Searching crystals with the wurtzite structure for a given Debye temperature

The target is a Debye temperature of 391.56 K, with a tolerance of 9.00 K, among 10 crystals with the wurtzite structure. Each candidate is calculated separately with PBE+D3(BJ) in GPAW 26.7.0. Here is the volume per atom of each candidate, taken from earlier calculations:

| candidate | volume per atom (Å³) |
|---|---|
| CdSe | 28.4 |
| BN | 5.9 |
| CdS | 25.0 |
| CuBr | 22.5 |
| CdTe | 34.3 |
| CuH | 7.7 |
| CuI | 27.0 |
| ZnO | 12.1 |
| CuCl | 19.2 |
| ZnSe | 22.6 |

For crystals with the wurtzite structure, earlier results link a larger volume per atom to a lower Debye temperature in most cases. This is used to pick the next candidate. For CdSe, the first candidate, the result is 171.92 K. Too low. The next candidate is CdS, whose volume per atom is smaller at 25.0 Å³, and it gives 208.91 K. Linearly, the last two results point to a volume per atom near 8.2 Å³. The next candidate is CuH, whose volume per atom of 7.7 Å³ is nearest, and it gives 382.79 K. That is within the tolerance, so this crystal is the one being looked for.